## Choosing the uniaxial strain along z for a target energy above the undeformed crystal in TiO2 (rutile)

We want to know at what uniaxial strain along z the energy above the undeformed crystal of TiO2 (rutile) comes to 5 meV/atom, give or take 1 meV/atom. To find out, we run LDA in the unnamed plane-wave code. The settings we are able to run are +0.6, +1.2, +1.8, +2.4 and +3 %, and no others.

The first run, at +2.4 %, gives 9 meV/atom. A value that is too high has to be corrected, and because the energy rises as the crystal is deformed further, the correction means going to +1.8 %. That run gives 5 meV/atom. This is within the tolerance of the target, so the search stops here.